Setting the pressure to reach a chosen volume per atom in Re (hcp)

For Re (hcp), we search for the pressure that brings the volume per atom to 14.712 Å³. A result within 0.020 Å³ counts as a match. The method is PBE, and the program is Quantum ESPRESSO. Only the following settings are possible for the runs: 0, 2, 4, 6 and 8 GPa.

At 0 GPa, the first run gives 14.950 Å³. It is known that pressure lowers the volume per atom. The current value is too high, so the next setting was 2 GPa. This run gave 14.870 Å³. A straight line through the last two runs reaches the target at about 5.9 GPa. The nearest setting we can use is 6 GPa. It gives 14.715 Å³. That is close enough to the target of 14.712 Å³. The search stops here.